## Finding a desired refractive index among crystals that contain phosphorus

Target: a refractive index of 1.653, within 0.060. Candidates: 13 crystals that contain phosphorus. Method: PBEsol in VASP, one candidate per run.

Earlier calculations provide the following values of minimum direct gap.

| candidate | minimum direct gap (eV) |
|---|---|
| Al6As5P (Cm) | 1.568 |
| BaMg2P2 (P-3m1) | 1.705 |
| AlBP2 (R3m) | 1.456 |
| BPO4 (I-4) | 7.489 |
| B6P (R-3m) | 2.422 |
| Li9P2N (R-3m) | 1.402 |
| AlGa4P5 (I-4m2) | 1.445 |
| Al5GaP6 (P31m) | 2.077 |
| YPO4 (I4_1/amd) | 6.044 |
| Al3AsP2 (Imm2) | 1.443 |
| AlGaAsP (Pm) | 1.316 |
| CsPH2O4 (P2_1) | 5.417 |
| CsCdP3O6 (R3) | 3.276 |

For crystals that contain phosphorus, minimum direct gap and refractive index mostly move in opposite directions in earlier results. A larger minimum direct gap therefore suggests a lower refractive index.

A first calculation, for Li9P2N, gives 2.389.

Since the value is too high, we try CsCdP3O6. Its minimum direct gap of 3.276 eV is larger. The result is 1.861.

This is too high, so a crystal with a larger minimum direct gap is next: YPO4, with 6.044 eV. It gives 1.830.

Too high, so a crystal with a larger minimum direct gap is tried: BPO4, at 7.489 eV, which gives 1.623.

This is the crystal sought. In total, four runs were made.